This section determines the pressure at which AlAs (zinc blende) attains a mean nearest-neighbour distance of 2.4007 Å, within 0.0030 Å, using PBEsol calculations carried out in Quantum ESPRESSO 7.5. Calculations are available at 0, 1.5, 3, 4.5 and 6 GPa and at no other settings.

A first calculation is made at 0 GPa and returns 2.4593 Å.

With the current result too high, the next step follows from the fact that pressure usually brings the atoms closer together. That step is 1.5 GPa, and its value is 2.4430 Å.

The linear estimate from the last two runs is about 5.4 GPa, and the nearest available setting, 6 GPa, yields 2.4015 Å.

This lies within the tolerance of the target, and the search ends after three runs.